The search covers 10 crystals of space group Pmmm, and ends when a candidate with a Debye temperature of 362.6 K, within 10.0 K, is found. Each PET-OMat-S calculation is done in UPET 0.3.1.

Each candidate's volume per atom is already known from earlier work and is given in the table below.

<table>
<tr><th>candidate</th><th>volume per atom (Å³)</th></tr>
<tr><td>Fe2CoAg</td><td>13.3</td></tr>
<tr><td>CoPdPtRu</td><td>14.0</td></tr>
<tr><td>TiTa7C8</td><td>11.1</td></tr>
<tr><td>FeCoPt2</td><td>13.1</td></tr>
<tr><td>TaCoCuIr</td><td>13.6</td></tr>
<tr><td>Ti2TaNbAl12</td><td>15.9</td></tr>
<tr><td>AlCuRh</td><td>16.2</td></tr>
<tr><td>InCuAgPt</td><td>16.5</td></tr>
<tr><td>Zr5TiN6</td><td>11.8</td></tr>
<tr><td>MnCo3</td><td>10.8</td></tr>
</table>

In earlier results for crystals of space group Pmmm, those with a larger volume per atom have mostly had a lower Debye temperature. This trend, which holds for crystals of space group Pmmm, is used to guide the choice. The first candidate is Ti2TaNbAl12, with a Debye temperature of 570.8 K. Since this lies above the target, the next candidate is InCuAgPt, with a larger volume per atom of 16.5 Å³. It gives 222.8 K. Drawing a straight line through the two latest results gives a volume per atom of about 16.3 Å³. AlCuRh, with 16.2 Å³, is the nearest of those remaining and gives 360.1 K. This is the crystal being sought, so the search ends here.